The task: among 13 films with (10-10) faces, find one with a surface energy of 3.158 J/m², within 0.100 J/m². Each candidate takes a PBEsol calculation in VASP, run one after another. Here is the mean nearest-neighbour distance of each candidate, as found in earlier calculations.

```
candidate	crystal structure	film	mean nearest-neighbour distance (Å)
Ti2InN3(10-10)	P-3m1	8.0 Å	1.9328
Mg2Pb(10-10)	CdI2 type	14.7 Å	3.0762
YSc2N3(10-10)	P-3m1	8.5 Å	2.0933
CsCdBr3(10-10)	P6_3/mmc	13.2 Å	2.9438
NiAg(10-10)	R-3m	5.4 Å	2.4815
LuSc2N3(10-10)	P-3m1	5.6 Å	2.0118
Ti2NCl(10-10)	P-3m1	7.9 Å	2.1357
Ag(10-10)	hcp	12.3 Å	2.8251
NaSrAs(10-10)	P-62m	20.2 Å	3.0137
Re2N(10-10)	P6_3/mmc	4.9 Å	2.0819
TiMoN2(10-10)	P-3m1	7.4 Å	2.0680
Mn3FeTe4(10-10)	P-3m1	7.1 Å	2.6129
MgS(10-10)	wurtzite	7.0 Å	2.3649
```

We can use a trend from earlier results: in films with (10-10) faces, a larger mean nearest-neighbour distance usually comes with a lower surface energy.

1. Candidate one is LuSc2N3(10-10), and its surface energy is 3.374 J/m².
2. That is too high, so the next crystal should have a larger mean nearest-neighbour distance: YSc2N3(10-10), with 2.0933 Å. It gives 3.137 J/m².

This crystal meets the target within the tolerance, and the search ends after two runs.